At which pressure does In3BrO4 (P4/mmm) have a volume per atom of 13.234 Å³, to within 0.100 Å³? Calculations with PBEsol in VASP are used to answer this. For now, the runs are limited to the settings 0, 4, 8 and 16 GPa.

A first run at 0 GPa comes out at 15.789 Å³. Our value at this stage is too high, and pressure lowers the volume per atom. The next setting is therefore 8 GPa, with a result of 14.105 Å³.

The linear estimate through the last two points is about 12.1 GPa. At 16 GPa, the nearest setting available, the result is 13.186 Å³. Being within the tolerance, this result concludes the search.